# A target Debye temperature among crystals of space group P4/nmm

The task is to find, among 9 crystals of space group P4/nmm, a crystal with a Debye temperature of 431.29 K, to within 10.00 K, calculating one candidate at a time with PBEsol in the unnamed code.

Each candidate's mean nearest-neighbour distance is already known from earlier calculations, and the table below lists them:

\begin{tabular}{lr}
\hline
candidate & mean nearest-neighbour distance (Å) \\
\hline
YTiGa & 2.816 \\
TaRuGe & 2.596 \\
TaCrN & 2.072 \\
PaSb2 & 3.081 \\
LiAlSi & 2.579 \\
BaCuTe2 & 2.794 \\
ZrHfN2 & 2.241 \\
HfSiS & 2.578 \\
TiTaCu & 2.669 \\
\hline
\end{tabular}

Among earlier results for crystals of space group P4/nmm, those with a larger mean nearest-neighbour distance mostly have a lower Debye temperature, so that is what guides the choice here.

1. Beginning with TaRuGe, we get a Debye temperature of 317.37 K.
2. We're below the target, so we pick ZrHfN2, whose mean nearest-neighbour distance of 2.241 Å is smaller. That gives 576.35 K.
3. We're above the target, so we pick HfSiS, whose mean nearest-neighbour distance of 2.578 Å is larger. That gives 454.72 K.
4. The result is too high, so a crystal with a larger mean nearest-neighbour distance comes next: LiAlSi, with a mean nearest-neighbour distance of 2.579 Å. It gives 431.92 K.

So the search stops here, since this crystal is the one we were after, found after four runs.